Looking for a target elastic constant C13 among crystals that contain cadmium

Which of these 10 crystals that contain cadmium has an elastic constant C13 of 36.4 GPa, within 2.0 GPa? We'll check them one by one, using MACE-MPA-0+D3(BJ) in MACE.

First, the formation energy of each candidate. These come from earlier calculations.

| candidate | formation energy (eV/atom) |
|---|---|
| MgZn3CdTe5 (R3m) | −0.4460 |
| MgTiCdSnO6 (R3) | −2.3845 |
| MgZn2CdO4 (R3m) | −1.7532 |
| MgZn3CdS5 (R3m) | −0.9371 |
| MgZn3CdO5 (R3m) | −1.7121 |
| MgZn3CdSe5 (R3m) | −0.7606 |
| In3TlCdAs4Se (R3m) | −0.1857 |
| Mg3Zn2CdS6 (P3m1) | −1.1340 |
| ZrCdAu6S6 (R3) | −0.2579 |
| Mg3Zn2CdTe6 (P3m1) | −0.5745 |

For crystals that contain cadmium, a higher formation energy mostly goes with a lower elastic constant C13. That is what earlier results show. So it guides our choice.

First candidate: MgZn3CdO5. Result: 82.3 GPa.

Too high. So next we want a higher formation energy. That's MgZn3CdTe5, at −0.4460 eV/atom. It gives 30.9 GPa.

The straight line through the last two results hits the target near −0.5815 eV/atom in formation energy. Of the crystals left, Mg3Zn2CdTe6 is nearest, with −0.5745 eV/atom. It comes out at 30.3 GPa.

The rule of thumb didn't hold for Mg3Zn2CdTe6. Its result is further from the target. The formation energy alone doesn't decide it. We carry on. Since the value is too low, a lower formation energy is needed. MgZn3CdSe5 has −0.7606 eV/atom and gives 36.0 GPa.

Good. This is the crystal we wanted.